Using PBEsol in VASP 6.6.1, we look for the pressure that gives SiGeC (Ima2) a density of 4.89 g/cm³, within 0.02 g/cm³. For this question the available settings are 0, 3, 6 and 9 GPa, and the answer must be drawn from among them.

A first calculation at 3 GPa yields 4.76 g/cm³. It helps here to recall that pressure raises the density. The value obtained so far is too low, so the next run uses 6 GPa, on the side this indicates, and yields 4.89 g/cm³. This lies within the tolerance of the target, so the search ends after two runs.